# How the biaxial strain in its plane must be set to reach the wanted band gap in BiCl3 (single layer)

Which biaxial strain in its plane gives BiCl3 (single layer) a band gap of 3.389 eV, within 0.006 eV? Runs with PBEsol in GPAW 26.7.0 settle this. The available settings are -2.4, -1.2, 0, +1.2 and +2.4 %. Runs cannot be performed anywhere else.

Starting at 0 %, the calculation gives 3.356 eV.

The result is too low. To find the direction a second run is needed: at -1.2 % it gives 3.386 eV. The result agrees with the target of 3.389 eV within the tolerance, so no further runs are needed.